Among 13 crystals that contain nickel, the task is to identify a crystal whose degree of spin polarisation near the Fermi level equals 70 % within 3 %. Each candidate in turn is calculated with RPBE in SIESTA. All structures entering these calculations had previously been relaxed with PBE. The mean atomic mass of every candidate is already known and is listed in the following table.

```
candidate            mean atomic mass (u)
NiAu2Pd (P4/mmm)                   139.76
TaCo2Ni (Pmm2)                      89.38
YNi5 (P6/mmm)                       63.73
Ga2Fe3Co3Ni2 (P4mm)                 60.12
Sc2FeNiO6 (R3)                      30.04
MnFeNi3Pt3 (P-4m2)                 109.01
FeNi (Cccm)                         57.27
NbCo2Ni (Pmm2)                      67.37
FeNiSi2O6 (R-3)                     26.67
NiPt (P4/mmm)                      126.89
FeNiGe2O6 (R-3)                     35.58
MnFeCo2Ni4 (Pmm2)                   57.93
MnCo2Ni (Pmm2)                      57.87
```

The choice was guided by a trend seen in earlier results for crystals that contain nickel, namely that a higher mean atomic mass mostly comes with a lower degree of spin polarisation near the Fermi level.

1. The search begins with NbCo2Ni, for which the calculation gives 38 %.
2. As this is below the target, the next candidate is Sc2FeNiO6, whose mean atomic mass of 30.04 u is lower. Its calculation yields 100 %.
3. By a linear estimate from the last two runs, the target lies at a mean atomic mass of about 48.10 u. The calculation for the nearest remaining candidate, FeNi with 57.27 u, gives 66 %.
4. The value falls short of the target, and the search therefore moves to a lower mean atomic mass. For FeNiGe2O6, with a mean atomic mass of 35.58 u, the result is 100 %.

The search therefore ends here. Following the guiding rule and the values computed so far, a mean atomic mass between 35.58 u and 57.27 u would be expected for the crystal sought, although no untried candidate falls between these two values. The nearest result, against a target of 70 %, was 66 % for FeNi.